# Finding a chosen formation energy in one of the crystals of space group C2/m that contain nitrogen

Search over 12 crystals of space group C2/m that contain nitrogen. Target formation energy: -0.55 eV/atom within 0.08 eV/atom. Each candidate is a separate LDA calculation in SIESTA. Table of mean nearest-neighbour distances, one per candidate, from earlier calculations:

| candidate | mean nearest-neighbour distance (Å) |
|---|---|
| ZrRu3N4 | 2.0952 |
| TaNbN2 | 2.1266 |
| CdN4 | 1.5334 |
| YSc2N3 | 2.2486 |
| ZrHfN2 | 2.2264 |
| B3SbN2 | 1.6105 |
| Zr5NbN6 | 2.2381 |
| Ta3Nb4N7 | 2.1561 |
| Zr5SiN6 | 2.1121 |
| Sc4AlN5 | 2.1547 |
| Ti4CN3 | 2.0944 |
| YSc3In2P5N | 2.4638 |

For crystals of space group C2/m that contain nitrogen, earlier results link mean nearest-neighbour distance and formation energy. A larger mean nearest-neighbour distance mostly means a lower formation energy. The next candidate is chosen on that basis. The first candidate is YSc3In2P5N. Its formation energy comes out as -0.98 eV/atom. Too low. So the next pick has a smaller mean nearest-neighbour distance. YSc2N3, with 2.2486 Å, gives -2.45 eV/atom. The result for YSc2N3 moved away from the target, against the rule of thumb. The mean nearest-neighbour distance is not all that counts. The search goes on. To raise the result, the next candidate has a smaller mean nearest-neighbour distance: CdN4 at 1.5334 Å, yielding 0.05 eV/atom. By a straight line through the last two points, the target lies at a mean nearest-neighbour distance of about 1.7050 Å. The next pick is B3SbN2 (1.6105 Å), which gives -0.60 eV/atom. This crystal fits. The search is complete after four runs.